Target: a minimum direct gap of 3.4 eV for GaP (zinc blende), within 0.1 eV. To get there, the pressure is changed and each run is calculated in ABINIT 10.8.3 with G0W0@PBE. Geometries come from an earlier relaxation with PBEsol. Runs can be done only at 0, 2, 4 and 8 GPa.

Beginning with 4 GPa, the value comes out at 3.1 eV.

The value is below the target. To learn the direction, 0 GPa is tried next and gives 2.7 eV.

A straight line through the last two runs reaches the target at about 7.0 GPa. The nearest available setting is 8 GPa, which gives 3.4 eV.

This meets the target of 3.4 eV. Search ends.